Target: a volume per atom of 32.399 Å³ for MnI2 (C2/m), within 0.030 Å³. Calculations with rev-vdW-DF2 in VASP 6.6.1 search over strain along [010] under uniaxial stress. Only the settings -1.6, -0.8, 0, +0.8 and +1.6 % are available for runs.

The first run, at 0 %, gives 32.658 Å³.
So far the result is too high, and stretching a crystal usually gives it more volume. The search therefore moves to −1.6 %: 32.388 Å³.
That is close enough to 32.399 Å³, within tolerance, so no further run is made.